Finding the share of Sr replaced by Pb that gives Sr3MgNb2O9 (P-3m1) the formation energy we want

For Sr3MgNb2O9 (P-3m1), we look for the share of Sr replaced by Pb that brings the formation energy to -2.6641 eV/atom, within 0.0400 eV/atom. Each run uses PBE in the unnamed code. The settings we can actually compute are 0, 33.3, 66.7 and 100 %, and that is the full list.

At 0 %, our first calculation gives -2.9203 eV/atom.

Starting at an end of the range, we get a value that is too low. That leaves one direction to search in. 66.7 % comes next and gives -2.3590 eV/atom.

A straight line through the last two runs hits the target at about 30 %. The nearest setting we can use is 33.3 %, and it gives -2.6369 eV/atom.

That is within the tolerance, so we stop here after three runs.